Selecting from crystals that contain tin by effective hole mass

This section looks for a crystal among 11 crystals that contain tin whose effective hole mass is 0.6 mₑ, within 0.1 mₑ. Candidates are calculated one after another with LDA in VASP 6.6.1. All structures were first relaxed with PBE, and these relaxed structures were used here.

Listed below is the minimum direct gap of the candidates, as found in earlier calculations.

| candidate | structure | minimum direct gap (eV) |
|---|---|---|
| SnC | P6_3mc | 0.71 |
| SnSiO4 | C222_1 | 2.81 |
| HfSi2SnO8 | I-4m2 | 2.52 |
| ZrHfSn2O8 | Cmm2 | 2.36 |
| K2SrSnCl6 | P4/mmm | 1.58 |
| TiSnPb2O6 | Pmm2 | 1.80 |
| SnSiO4 | P6_3 | 2.89 |
| SiSn3O8 | Immm | 1.17 |
| K2SnPbCl6 | P4/mmm | 1.20 |
| TiSnPb2O6 | R3m | 2.54 |
| CaZr2SnO6 | Pmm2 | 3.01 |

Earlier results for crystals that contain tin show that those with a larger minimum direct gap mostly have a larger effective hole mass. This guides the choice of candidates.

Starting with HfSi2SnO8, the calculation gives 2.3 mₑ.

Too high. The search turns to K2SnPbCl6, whose minimum direct gap of 1.20 eV is smaller, and finds 0.1 mₑ.

By a linear estimate from the last two results, the target corresponds to a minimum direct gap of about 1.50 eV. Among those left, K2SrSnCl6 is nearest with 1.58 eV. It gives 0.2 mₑ.

The result falls short of the target. Moving to a larger minimum direct gap, the next candidate is TiSnPb2O6 (Pmm2) (1.80 eV), which gives 0.6 mₑ.

With this result, the search has found its crystal.